Determination of the strain along [110] under uniaxial stress at which GePbC2 (P-4m2) attains a specified density

The aim is to find the strain along [110] under uniaxial stress at which GePbC2 (P-4m2) has a density of 8.570 g/cm³, to within 0.007 g/cm³. Calculations were performed with PBEsol using VASP. Results exist for the settings -2, -1, 0, +1 and +2 % only. Intermediate settings were not computed.

The run at 0 %, the first of the series, gives 8.556 g/cm³.

As stretching a crystal usually lowers its density, and the value obtained so far was too low, the search continued with -2 %. The result was 8.623 g/cm³.

The results at -2 % and 0 % bracket the target. A run at the intermediate setting -1 % gives 8.591 g/cm³.

For this entry no available setting is accepted. The target, 8.570 g/cm³, falls between the results at -1 % and 0 %, two neighbouring settings, and neither is within the tolerance. The closest value, 8.556 g/cm³, comes from 0 %. On a straight line between the two results the target corresponds to about -0.4 %.

For reference, every run described above is collected in the table below, in chronological order.

\begin{tabular}{lr}
\hline
strain (\%) & density (g/cm³) \\
\hline
0 & 8.556 \\
-2 & 8.623 \\
-1 & 8.591 \\
\hline
\end{tabular}